At what biaxial strain in the (001) plane does the strain normal to the plane of CuSn4 (Ccce) reach 1.9 % within 0.2 %? Runs with RPBE in SIESTA 5.4.2 settle this. Calculations are available only at -2, -1, +1 and +2 %, so the answer must be chosen from these settings.

Starting at +2 % gives −2.0 %.

The value so far is too low. Since a crystal that is stretched in a plane usually gets thinner across it, the next run uses −1 %, which gives 0.9 %.

The last two points, joined by a straight line, meet the target at roughly −2.0 %. The closest available setting is −2 %, with a result of 1.9 %.

With this result inside the tolerance, the search stops.